This page records a search among 10 crystals of space group R-3 for a Debye temperature of 293.7 K, with a tolerance of 10.0 K. Each candidate is calculated in turn with MACE-MPA-0 in MACE 0.3.16.

Earlier calculations provide the mean nearest-neighbour distance for every candidate, shown here.

| candidate | mean nearest-neighbour distance (Å) |
|---|---|
| SiPbB2O6 | 1.5470 |
| RbSn2Sb3O12 | 1.9814 |
| ZrNiO3 | 2.0635 |
| La2FeBiO6 | 2.1507 |
| Na6CuAgO4 | 2.1204 |
| Na2NbBiO6 | 2.0927 |
| La2ZnSiO6 | 1.9692 |
| La2TiPbO6 | 2.1246 |
| La2TiSnO6 | 2.1162 |
| Pr2TiAlO6 | 2.0190 |

For crystals of space group R-3, previous results suggest that the Debye temperature is usually lower when the mean nearest-neighbour distance is larger. This steers the search.

We start with Na2NbBiO6, which gives 418.2 K. The result is too high. Choosing a larger mean nearest-neighbour distance, we take La2TiPbO6, whose mean nearest-neighbour distance is 2.1246 Å, and get 321.9 K. Too high, then, so we look for a larger mean nearest-neighbour distance and pick La2FeBiO6 (2.1507 Å). The result is 296.0 K. This is the crystal we were looking for, so the search ends here.